Our target is a mean nearest-neighbour distance of 2.7192 Å, with a tolerance of 0.0300 Å. The candidates are 13 crystals that contain tungsten. We compute their mean nearest-neighbour distances one by one with PBE in the unnamed code.

We already have the mean atomic mass for each crystal. It is shown in the table.

```
candidate,mean atomic mass (u)
CoNiW2 (Pmmm),121.33
NaWH3O (P-1),37.64
TiW2N3 (I4/mmm),76.26
Co3Ru3WMo (Pm),94.97
HfV2WO8 (P2),49.35
Ta3Al2W3C4 (P-3m1),99.70
VWSi2Ge2 (Amm2),72.70
Hf2TiWC4 (C2/m),79.59
W2TeO9 (Imma),53.27
TiWO5 (Pmma),44.53
WSnS4 (Imma),71.80
TaWMo2As4 (Pmm2),107.05
W2Mo5 (C2/m),121.06
```

We can use a trend found in earlier results for crystals that contain tungsten. In these crystals, the mean nearest-neighbour distance is mostly larger where the mean atomic mass is higher. That guides our choice.

1. The first candidate is TiWO5. Its mean nearest-neighbour distance comes out as 1.8699 Å.
2. That value is too low. A higher mean atomic mass should help, so we try W2Mo5 (121.06 u). The result is 2.7395 Å.

The result agrees with the target 2.7192 Å within the tolerance. The search ends with this crystal after two runs.